## Search over biaxial strain in the (10-10) plane for a specified minimum direct gap of ZnCO3 (R-3c)

The question is at which biaxial strain in the (10-10) plane the minimum direct gap of ZnCO3 (R-3c) reaches 4.711 eV, within 0.010 eV. Calculations with PBEsol in SIESTA 5.4.2 are used to answer it. It should be recorded that runs were possible at -3, -1.5, 0, +1.5 and +3 % and at no other settings.

The series began at 0 %, with a result of 4.790 eV.

The value exceeds the target, and one run alone does not indicate the direction. A second run at +1.5 % gave 4.710 eV. This result falls within the accepted tolerance around the target of 4.711 eV. No further setting was tested.